Using PET-MAD-S 1.6 in UPET, we went through 10 crystals that contain scandium one candidate at a time, looking for one with a mean nearest-neighbour distance of 1.9265 Å, within 0.0200 Å. For guidance we list the known mean atomic mass of each candidate:

| candidate | structure | mean atomic mass (u) |
|---|---|---|
| ScAl3Ga2N6 | Cm | 29.1 |
| YScGa2N4 | P3m1 | 41.2 |
| Sc5GaN6 | Amm2 | 31.5 |
| Sc2TaNbRu4Si4 | Pm | 73.4 |
| SrSc2SnO6 | R32 | 39.2 |
| ScAl5Ga2N8 | P-42m | 27.0 |
| ScVSi2 | Pmc2_1 | 38.0 |
| Lu2ScIn9 | P-3m1 | 119.0 |
| RbScO2 | P6_3/mmc | 40.6 |
| ScAlGa2N4 | R3m | 33.4 |

We are guided by earlier results for crystals that contain scandium, in which a higher mean atomic mass mostly came with a larger mean nearest-neighbour distance.

1. We begin with YScGa2N4, whose mean nearest-neighbour distance comes out at 2.0154 Å.
2. This is too high, so we turn to a crystal with a lower mean atomic mass: ScAlGa2N4, whose mean atomic mass is 33.4 u. It gives 2.1038 Å.
3. The rule of thumb fails for ScAlGa2N4, whose result moved away from the target. The mean atomic mass is clearly not all that counts, but we keep going. Since the value is too high, the next candidate should have a lower mean atomic mass. We chose ScAl5Ga2N8, with 27.0 u, and found 1.9152 Å.

This meets the target of 1.9265 Å within the tolerance, so the search ends with this crystal.